Suppose we need the density of Cs2TeCl6 (Fm-3m) to be 3.702 g/cm³, within 0.050 g/cm³. We find the share of Cl replaced by Br that achieves this by calculating with PBEsol in VASP at one setting after another. Keep in mind that the search is limited to the settings 0, 16.7, 50, 83.3 and 100 %, because runs can only be carried out at these.

Our first calculation is at 0 %. The result is 3.552 g/cm³.

We started at the edge of the range of settings. That result was too low, which left only the settings on one side as candidates. Of these, 16.7 % came next, with a result of 3.716 g/cm³.

That is close enough to the target of 3.702 g/cm³, and no further runs were needed. In total the search took two runs.

For exactly 3.702 g/cm³, interpolation between the runs points to roughly 15.3 %.